# Biaxial strain in the (0001) plane and the volume per atom of CaLiAlF6 (P-31c)

The task is to find the biaxial strain in the (0001) plane that brings the volume per atom of CaLiAlF6 (P-31c) to 12.350 Å³. A deviation of up to 0.020 Å³ is accepted. We use PBE in VASP. The available settings are -1, 0, +1 and +2 %. No others can be used.

At 0 %, the first run yields 12.081 Å³. The value so far is too low. It is known that stretching a crystal usually gives it more volume. The next run therefore used +1 % and gave 12.209 Å³. A straight line through the last two runs reaches the target at about +2.1 %. The nearest available setting is +2 %. It gives 12.337 Å³. This meets the target of 12.350 Å³ within the tolerance. The search ends after three runs.